**Picking a crystal by its effective electron mass: a look at crystals that contain strontium**

Which of 10 crystals that contain strontium has an effective electron mass of 0.367 mₑ, within 0.010 mₑ? To find out, we calculate the effective electron mass with PBEsol in VASP, one candidate at a time. Previous calculations provide a starting point: the band gap of each candidate, shown here.

| candidate | structure | band gap (eV) |
|---|---|---|
| CsSrF3 | cubic perovskite | 6.25 |
| BaSrZrSnO6 | P4mm | 2.50 |
| SrTiO3 | I4/mcm | 1.92 |
| BaSr2PbHF7 | Pm | 3.82 |
| Sr2HfSnO6 | P4/mbm | 2.97 |
| SrPbF4 | R-3m | 4.48 |
| SrMgTe2 | R-3m | 1.62 |
| SrPb3Te4 | Pm-3m | 0.80 |
| Sr3CaS4 | Pm-3m | 2.25 |
| Sr2ZrHfO6 | C2/m | 3.75 |

Earlier results for crystals that contain strontium offer a useful guide: those with a larger band gap mostly have a larger effective electron mass as well.

1. SrPb3Te4 goes first, and its effective electron mass comes out at 0.126 mₑ.
2. The result is below the target, so we turn to a crystal with a larger band gap, namely BaSrZrSnO6 (2.50 eV), which gives 0.318 mₑ.
3. A linear estimate from the last two results points to a band gap near 2.93 eV. Of those still untested, Sr2HfSnO6 is closest at 2.97 eV, and it comes out at 0.369 mₑ.

So this is the crystal we set out to find, and it took three runs to get there.